The aim was to identify the biaxial strain in the (001) plane at which GdZn2AgPt2 (Imm2) has a density of 12.52 g/cm³, within 0.03 g/cm³. To this end, PET-OMat-S calculations were carried out with UPET. Runs can be performed only at the settings -2.4, -1.2, 0, +1.2 and +2.4 %, and no intermediate values are accessible.

A value of 12.38 g/cm³ resulted from the initial run at 0 %. The value obtained so far was too low. Since stretching a crystal usually lowers its density, the search moved to −2.4 %, which gave 12.68 g/cm³.

A linear estimate from the previous two runs suggests −1.1 %. Accordingly, −1.2 % was chosen as the nearest available setting, yielding 12.53 g/cm³. With this value, the target is reproduced within the tolerance, and the search was terminated.

All runs described above are listed in the following table in the order in which they were performed.

```
strain (%)  density (g/cm³)
0                     12.38
−2.4                  12.68
−1.2                  12.53
```